The aim of this part is to find the shear strain ε_xy at which the energy above the undeformed crystal of MgS (rock salt) reaches 4.7 meV/atom, to within 0.2 meV/atom, using LDA calculations in the unnamed code. Only the settings +0.29, +0.57, +0.86, +1.14, +1.43, +1.71 and +2 % were available for the runs.

At +1.43 %, the first calculation gives 2.5 meV/atom. Physics gives a clear hint here: the energy rises as the crystal is deformed further. With the value too low, the next setting to try was +2 %, and it produced 4.8 meV/atom. Since this result lies within the tolerance, the search was complete after two runs.